Among 14 crystals that contain lead, one with a volume per atom of 13.183 Å³, within 0.700 Å³, was sought. Each candidate was calculated in turn with PET-OMAD-S in UPET 0.3.1. Known values of mean atomic mass for the candidates are listed below.

| candidate | mean atomic mass (u) |
|---|---|
| SnPbTe2 (P4/nmm) | 145.3 |
| ScPbS2 (P4/mmm) | 79.1 |
| Si2Ge3Pb (Pmn2_1) | 80.2 |
| Pb4Se3S (I4/mmm) | 137.2 |
| Lu3PbC (Pm-3m) | 148.8 |
| Li2GaPb (P4/mmm) | 72.7 |
| Ba2HfPbO6 (P4/mmm) | 75.6 |
| Ge9Pb (C2) | 86.1 |
| CdSnPb3S5 (I4mm) | 101.3 |
| PdPb4 (Ccce) | 187.0 |
| Si3Ge4Sn8Pb (P3m1) | 95.7 |
| BaAl2PbO6 (R32) | 49.4 |
| Ca4SnPbO8 (P2/m) | 43.9 |
| SrSiGePbO6 (Pmmm) | 49.2 |

Among crystals that contain lead, a higher mean atomic mass mostly went with a larger volume per atom in earlier results, and the search made use of this.

The first calculation, for Si3Ge4Sn8Pb, gave a volume per atom of 28.879 Å³.

Since the value was too high, Ca4SnPbO8 was calculated next, as its mean atomic mass of 43.9 u was lower. The result was 13.295 Å³.

This crystal satisfied the target within the tolerance, and no further candidates were checked.